# Finding the biaxial strain in the (010) plane at which FeNiPdPt (Pmmm) reaches a target volume per atom

To find the biaxial strain in the (010) plane that brings the volume per atom of FeNiPdPt (Pmmm) to 12.53 Å³ (tolerance 0.02 Å³), we ran a series of LDA calculations in SIESTA. Within this study, runs can be made at -1.5, -0.75, 0, +0.75 and +1.5 % and at no other setting.

At +0.75 %, the initial calculation yields 12.76 Å³. At this stage the result was too high. It is known that stretching a crystal usually gives it more volume, so 0 % was chosen next, giving 12.69 Å³. From a straight line through the two most recent points, the target lies at roughly −1.71 %. At −1.5 %, the closest setting available, we obtain 12.53 Å³. The result agrees with the target of 12.53 Å³ within the tolerance, so the search stopped here.